We want to find, among 12 crystals that contain sodium, a crystal whose band gap is 1.824 eV, allowing 0.100 eV. The band gap is calculated for one candidate after another with LDA in Quantum ESPRESSO 7.5.

For each candidate the mean nearest-neighbour distance is known from earlier calculations, and the values are as follows.

| candidate | structure | mean nearest-neighbour distance (Å) |
|---|---|---|
| Na4TaNb3O12 | Im-3m | 2.120 |
| NaBeP | P6_3/mmc | 2.393 |
| NaLiO | P6_3/mmc | 2.078 |
| Na2SeO4 | Fddd | 1.831 |
| Na2Hg2SeC | P-6m2 | 2.638 |
| Na3LiS4 | P-3m1 | 2.463 |
| NaICl2 | R-3m | 2.679 |
| Na6Cr2BrClO8 | P4mm | 2.001 |
| NaTaSO2 | P4/mmm | 2.209 |
| Na3AgO2 | R-3m | 2.055 |
| Na2Te | P6_3/mmc | 3.095 |
| Cs2NaYF6 | Fm-3m | 2.344 |

In earlier results for crystals that contain sodium, the mean nearest-neighbour distance and the band gap mostly move in opposite directions: a larger mean nearest-neighbour distance tends to come with a smaller band gap. This informs which candidate we take.

1. We start with Na6Cr2BrClO8, which gives 2.738 eV.
2. Since the value is too high, we pick a candidate with a larger mean nearest-neighbour distance. That is NaTaSO2, at 2.209 Å, which yields 1.276 eV.
3. The straight line through the two most recent results meets the target at a mean nearest-neighbour distance near 2.131 Å. So Na4TaNb3O12 is next, at 2.120 Å, and it gives 1.786 eV.

The search is complete after three runs, since this crystal meets the requirement.